**Screening crystals that contain gallium by shear modulus**

Which of 11 crystals that contain gallium has a shear modulus of 32.10 GPa, within 0.90 GPa? The shear modulus was calculated with PBEsol in VASP, one candidate at a time.

The table lists the mean nearest-neighbour distance of the candidates, as obtained in earlier calculations.

| candidate | structure | mean nearest-neighbour distance (Å) |
|---|---|---|
| AlGaSbP | Pmm2 | 2.46 |
| Sc3GaN4 | P-43m | 2.03 |
| Ga6Sb2AsP3 | P3m1 | 2.42 |
| GaAl3As4 | I-42m | 2.46 |
| YGa2InN4 | P2/m | 2.16 |
| GaIn2As2P | P-4m2 | 2.51 |
| Sc2GaCu3O6 | C2/m | 1.89 |
| Sc6GaTe2 | P-62m | 2.86 |
| AlGaIn2Sb4 | I-42m | 2.71 |
| Na2AlGaO4 | C2/m | 2.06 |
| Al3Ga2As4P | I-4m2 | 2.43 |

Earlier results for crystals that contain gallium show that those with a larger mean nearest-neighbour distance mostly have a lower shear modulus. This guides the choice of the next candidate. The first candidate is Sc2GaCu3O6, whose shear modulus comes out at 47.96 GPa. That is too high, so a crystal with a larger mean nearest-neighbour distance comes next: YGa2InN4, with a mean nearest-neighbour distance of 2.16 Å. It gives 54.89 GPa. Here YGa2InN4 moved the result away from the target, against expectation from the rule of thumb. The mean nearest-neighbour distance alone does not settle it, and we go on. Since the value is too high, the next candidate should have a larger mean nearest-neighbour distance. That is GaIn2As2P, at 2.51 Å, and it yields 31.81 GPa. That settles it. This crystal is the one looked for, after three runs in total.